mBJ calculations in VASP are run one candidate at a time to find which of 13 crystals that contain beryllium has a band gap of 1.001 eV, within 0.100 eV. Structures used here come from an earlier relaxation with r2SCAN. Each candidate's mean atomic mass is known beforehand and shown in the table below.

```json
[
  {"candidate": "BeAu2SnS4 (I-4)", "mean atomic mass (u)": 81.24},
  {"candidate": "Zn2BeS3 (R3m)", "mean atomic mass (u)": 39.33},
  {"candidate": "BeSiN2 (Pca2_1)", "mean atomic mass (u)": 16.28},
  {"candidate": "Li2BeSnS4 (I-4)", "mean atomic mass (u)": 33.73},
  {"candidate": "Na2BeSnS4 (I-4)", "mean atomic mass (u)": 37.74},
  {"candidate": "BeAg2SnS4 (I-4)", "mean atomic mass (u)": 58.96},
  {"candidate": "BeCdGe2As4 (I-4)", "mean atomic mass (u)": 70.80},
  {"candidate": "ZnBeSe2 (Pmn2_1)", "mean atomic mass (u)": 58.08},
  {"candidate": "BePbS2 (P3m1)", "mean atomic mass (u)": 70.08},
  {"candidate": "BeAl2SiAs4 (I-42m)", "mean atomic mass (u)": 48.84},
  {"candidate": "Zn2BeSeS2 (I-4m2)", "mean atomic mass (u)": 47.14},
  {"candidate": "BeGeAs2 (I-42d)", "mean atomic mass (u)": 57.87},
  {"candidate": "Be4CdS5 (R3m)", "mean atomic mass (u)": 30.88}
]
```

For crystals that contain beryllium, earlier results indicate that the band gap is mostly smaller where the mean atomic mass is higher, which informs the choice of candidate.

Starting with ZnBeSe2, the band gap comes out as 3.417 eV.

Since the result is too high, BeAu2SnS4 is chosen for its higher mean atomic mass (81.24 u). It gives 0.640 eV.

From a linear estimate through the last two results, the target lies near a mean atomic mass of 78.23 u. The closest remaining candidate is BeCdGe2As4, at 70.80 u, giving 0.937 eV.

This matches the target of 1.001 eV within the tolerance, and after three runs the crystal sought has been found.